**Tuning Al2B3N5 (R3m) to a chosen density by varying the strain along [0001] under uniaxial stress**

This search asks which strain along [0001] under uniaxial stress gives Al2B3N5 (R3m) a density of 3.312 g/cm³, within 0.005 g/cm³. The calculations are done with SevenNet-0 in SevenNet 0.13.0. Runs can be done at -1.5, 0, +1.5 and +3 %, but not at any setting in between or beyond.

A first calculation at 0 % yields 3.343 g/cm³. The current result is too high. Given that stretching a crystal usually lowers its density, the setting +1.5 % is the sensible next step, and it yields 3.310 g/cm³.

This result is close enough, so no further runs are needed. Interpolation between the runs places exactly 3.312 g/cm³ at about +1.41 %.